### Biaxial strain in the (001) plane as a handle on the in-plane stress of HfO2 (rutile)

Using PBE in CP2K, we vary the biaxial strain in the (001) plane for HfO2 (rutile) until its in-plane stress comes to 3.6 GPa, within 0.7 GPa. Keep in mind that runs can be done only at -2, -1, +1 and +2 %.

The search begins with a run at +2 %, which gives 6.9 GPa. Our value is too high. It is known that more stretching needs more tensile stress. Following that, we try +1 % and obtain 3.6 GPa. This is within the tolerance, so the search ends here.